Finding the pressure that gives CSO (R3m) a chosen minimum direct gap

This search looks for the pressure that gives CSO (R3m) a minimum direct gap of 5.019 eV, to within 0.020 eV. Each run is a TM calculation in VASP. Structure relaxation was done earlier, with HSE06+D3. The possible settings are 0, 0.5, 1 and 2 GPa. Values between them were not calculated.

At 0 GPa, the first result is 5.184 eV. A result that is too high at an extreme setting leaves settings on one side only. The search therefore continued with 1 GPa. This run gave 5.027 eV. This is close enough to the target. The search took two runs in all.